**Finding the thickness of a film with (10-10) faces that gives Si2GeC (P6_3mc) a chosen mean nearest-neighbour distance**

What thickness of a film with (10-10) faces gives Si2GeC (P6_3mc) a mean nearest-neighbour distance of 2.0183 Å, within 0.0007 Å? SevenNet-0 calculations in SevenNet provide the answer. The choice is limited to 5.9, 8.8, 11.8 and 14.7 Å, since runs are possible only there.

At 11.8 Å, the first run gives 2.0197 Å.

A second run is needed to find the direction, as the value is too high. At 14.7 Å it gives 2.0198 Å.

The step moved away from the target. Going to the other side, at 5.9 Å, gives 2.0067 Å.

With the target bracketed by 5.9 Å and 11.8 Å, the next run, at 8.8 Å, gives 2.0179 Å.

The result is within the tolerance, and no further run is needed.